Which biaxial strain in the (0001) plane gives ScIn3O6 (R3) the wanted minimum direct gap

We search for the biaxial strain in the (0001) plane that brings the minimum direct gap of ScIn3O6 (R3) to 2.17 eV, allowing 0.02 eV, using WC in SIESTA 5.4.2. The setting can take the values -1.5, 0, +1.5 and +3 %, and runs at intermediate settings are not possible.

The search begins at +1.5 %, which gives 1.96 eV. Too low, but a single run does not tell us the direction. At +3 % the result is 1.75 eV.

The straight line through the last two results meets the target at roughly 0.0 %. Running at the nearest setting, 0 %, gives 2.07 eV. A straight line through the last two runs reaches the target at about −0.9 %. The nearest available setting is −1.5 %, which gives 2.16 eV. This is within the tolerance, so the search stops here.